For Cu2NF (P-4m2), we look for the pressure that brings the volume per atom to 10.385 Å³, within 0.060 Å³. Each setting is calculated with r2SCAN, using VASP. The calculations are limited to 0, 5, 10 and 15 GPa, and no other settings are possible.

The first run, at 0 GPa, gives 11.603 Å³. So far the result is too high. From physics we know that pressure lowers the volume per atom. Following that, the next run is at 10 GPa, which gives 10.742 Å³.

A straight line through the last two runs reaches the target at about 14.1 GPa. The nearest available setting is 15 GPa, which gives 10.406 Å³. That is close enough to the target 10.385 Å³, and the search ends after three runs.

All runs from this search are collected below in the order they were carried out.

| pressure (GPa) | volume per atom (Å³) |
|---|---|
| 0 | 11.603 |
| 10 | 10.742 |
| 15 | 10.406 |